Goal of this search: a mean nearest-neighbour distance of 2.129 Å for Sc3Al2N5 (Immm), with a tolerance of 0.001 Å. The setting varied is biaxial strain in the (001) plane. Calculations use PET-OMat-S in UPET 0.3.1. We may pick from -1, -0.5, 0, +0.5 and +1 %. No other setting can be run.

We start at 0 %. The result is 2.133 Å. We know that stretching a crystal usually moves its atoms apart. The current value is too high. This points to -1 % as the next setting. The result is 2.125 Å.

Draw a straight line through the last two results. It hits the target at about -0.50 %. We run the nearest setting, -0.5 %, and get 2.129 Å. It meets the tolerance. In total the search took three runs.